## Which of the crystals of two elements has the wanted Debye temperature

The task: among 10 crystals of two elements, find one with a Debye temperature of 308.37 K, within 10.00 K. Each candidate is calculated in turn with PET-OMat-S in UPET 0.3.1. We already have the mean atomic mass for all candidates:

| candidate | mean atomic mass (u) |
|---|---|
| Nb5C6 (P6_3/mcm) | 48.8 |
| CuIr3 (Cu3Au type) | 160.1 |
| CoCu3 (Cu3Au type) | 62.4 |
| ZrAl2 (cubic Laves) | 48.4 |
| Al2Cu (antifluorite) | 39.2 |
| CrPd4 (I4/m) | 95.5 |
| TaIr3 (Cu3Au type) | 189.4 |
| CoCu3 (I4/mmm) | 62.4 |
| BP (zinc blende) | 20.9 |
| Fe7Ni (C2/m) | 56.2 |

A rule from earlier results applies to crystals of two elements. Those with a higher mean atomic mass mostly have a lower Debye temperature. So the mean atomic mass guides the choice. The search begins with CuIr3. It gives 283.57 K. This falls short. A lower mean atomic mass should help, so CrPd4 is tried. Its mean atomic mass is 95.5 u, its result 314.64 K. That is close enough to 308.37 K. The search ends after two runs.